PBE calculations in GPAW 26.7.0 locate the biaxial strain in the (001) plane that gives InFeCo2 (Heusler) a Fermi velocity of 4.824 ×10⁵ m/s, within 0.030 ×10⁵ m/s. The setup permits calculations at -1.5, 0, +1.5 and +3 % and at no other settings.

A first calculation at +3 % returns 4.526 ×10⁵ m/s. Because the first run sits at an end of the range and falls short, the search continues on the one remaining side. Setting 0 % follows and yields 5.053 ×10⁵ m/s. The straight line through the two latest runs hits the target at about +1.3 %. We take +1.5 %, the nearest setting, and obtain 4.827 ×10⁵ m/s. This meets the target: +1.5 % gives 4.827 ×10⁵ m/s, after three runs.